**Which of the crystals of three elements has the wanted minimum optical phonon frequency**

We now ask which of 10 crystals of three elements has a minimum optical phonon frequency of 14.37 cm⁻¹, within 3.00 cm⁻¹. The minimum optical phonon frequency is calculated with PET-OMat-S in UPET, one candidate at a time.

Before starting, it helps to recall the bulk modulus of the candidates, known from earlier calculations:

```
candidate     structure  bulk modulus (GPa)
LaNiSb     half-Heusler                  82
FeNiGe2          Pmc2_1                 131
NbWB4             P-6m2                 290
Na2Be3S4          P-6m2                  37
Ga5AsN4             R3m                 124
TaNbP2               Pc                 197
SiSn6Pb5             P1                  31
VW2Si6             Immm                 199
Al4GaAs5           Imm2                  65
AlGa5Sb6             Pm                  47
```

For crystals of three elements, earlier results suggest a simple trend: the bulk modulus and the minimum optical phonon frequency tend to rise together, so a higher bulk modulus mostly means a higher minimum optical phonon frequency. We let this trend guide the search.

We begin with Na2Be3S4, which gives 53.64 cm⁻¹. The result is above the target. We therefore choose a candidate with a lower bulk modulus, namely SiSn6Pb5 at 31 GPa, and obtain 15.34 cm⁻¹. Since this falls within the tolerance, this crystal is the answer, found after two runs.